Runs with rev-vdW-DF2 in CP2K 2026.2 determine at which biaxial strain in the (0001) plane the volume per atom of WMoSe4 (P-6m2) comes to 21.461 Å³, within 0.040 Å³. Runs can be made at -0.8, 0, +0.8 and +1.6 % and at no other settings.

At +0.8 %, the first run yields 21.193 Å³.

The result so far is too low. The search continues on the side indicated by the fact that stretching a crystal usually gives it more volume, with +1.6 % giving 21.448 Å³.

With the target of 21.461 Å³ met within tolerance, no further run is needed. The search took two runs.